Using MACE-MPA-0 in MACE 0.3.16, we calculate the maximum zone-centre phonon frequency without LO shift of 12 crystals of space group Cmmm one by one until a value of 169.77 cm⁻¹, within 20.00 cm⁻¹, is found. The following table gives the mean nearest-neighbour distance for each candidate. All values come from earlier calculations.

```json
[
  {"candidate": "Ta2Se5", "mean nearest-neighbour distance (Å)": 2.4972},
  {"candidate": "ZrTi2Pb3O9", "mean nearest-neighbour distance (Å)": 2.1080},
  {"candidate": "LaWO4", "mean nearest-neighbour distance (Å)": 2.0635},
  {"candidate": "In3Ni2Au", "mean nearest-neighbour distance (Å)": 2.6900},
  {"candidate": "Ba3HfSn2O9", "mean nearest-neighbour distance (Å)": 2.2598},
  {"candidate": "V3PbO8", "mean nearest-neighbour distance (Å)": 1.9381},
  {"candidate": "NbCrTe4", "mean nearest-neighbour distance (Å)": 2.6975},
  {"candidate": "MnFe2Ni5", "mean nearest-neighbour distance (Å)": 2.5091},
  {"candidate": "AlWS4", "mean nearest-neighbour distance (Å)": 2.3367},
  {"candidate": "NbCrS2O2", "mean nearest-neighbour distance (Å)": 2.1617},
  {"candidate": "YNbO4", "mean nearest-neighbour distance (Å)": 2.0503},
  {"candidate": "TaCrO4", "mean nearest-neighbour distance (Å)": 1.9986}
]
```

To guide the choice, we rely on earlier results for crystals of space group Cmmm: in these, a larger mean nearest-neighbour distance is mostly found together with a lower maximum zone-centre phonon frequency without LO shift.

1. The search opens with LaWO4, which gives 781.31 cm⁻¹.
2. To bring the value down, the next candidate is In3Ni2Au, with a larger mean nearest-neighbour distance, namely 2.6900 Å. Its result is 197.06 cm⁻¹.
3. Too high. Following the rule of thumb, we move to a larger mean nearest-neighbour distance and calculate NbCrTe4 (2.6975 Å), which gives 183.20 cm⁻¹.

The result agrees with the target within the tolerance, so the search ends with this crystal.